Finding a crystal with a target mean nearest-neighbour distance among crystals that contain zinc

Goal: find, among 16 crystals that contain zinc, one with a mean nearest-neighbour distance of 2.630 Å (±0.030 Å). Each candidate is calculated in turn with revPBE in GPAW. Candidates and their known mean atomic mass:

```
candidate              mean atomic mass (u)
MgZnO2 (R3m)                          30.42
ZrZn2Al (P4/mmm)                      62.24
Zn2SiGeP4 (I-4)                       44.42
ZnSiN2 (R3m)                          30.37
MgZnO2 (R-3m)                         30.42
Y2ZnHg (Heusler)                     110.95
ZnCdSe2 (P-4m2)                       83.93
Zn2TeSe (P3m1)                        84.33
LiZnAs (half-Heusler)                 49.08
ZnAl2S4 (spinel)                      35.37
Hf2ZnSi (P4/mmm)                     112.61
MgZnO2 (P3m1)                         30.42
ZnGeP2 (I-42d)                        49.99
ZrZnAgC2 (I-4m2)                      57.70
ZnCdSeS (Pmm2)                        72.21
ZnCdTeSe (Pmm2)                       96.09
```

Earlier results for crystals that contain zinc show that a higher mean atomic mass mostly goes with a larger mean nearest-neighbour distance, which guides the choice here. The first candidate is ZrZnAgC2, with a mean nearest-neighbour distance of 2.146 Å. Too low. A higher mean atomic mass should help, so the next candidate is ZnCdTeSe, with a mean atomic mass of 96.09 u. It gives 2.635 Å. That is the one, so no further candidates need to be checked.